The volume per atom of ZnS (zinc blende) is to be brought to 19.938 Å³, within 0.020 Å³, by choosing the strain along [111] under uniaxial stress. PBE+D3 calculations in SIESTA are used. Runs can be made at -1.5, -0.75, 0, +0.75 and +1.5 % only.

A first calculation at -0.75 % yields 19.782 Å³. So far the value was too low. The search moved to +0.75 % because stretching a crystal usually gives it more volume. This run gave 19.943 Å³.

The result lies within the tolerance. No further runs were needed. An interpolation between the runs places exactly 19.938 Å³ at about +0.703 %.